For CdCl2 (R-3m), the number of layers is varied until the band gap equals 4.344 eV within 0.020 eV. Each run uses r2SCAN in GPAW. The crystal structures were relaxed beforehand with r2SCAN+D3(BJ). The settings at which a run can be performed are 1, 2, 3 and 5 layers, and no intermediate values are available.

At 2 layers, the first calculation yields 4.444 eV. Since the value is too high and its dependence on the setting is not yet known, a second run is made at 3 layers. It gives 4.353 eV. The result matches 4.344 eV within the tolerance. The search ends here.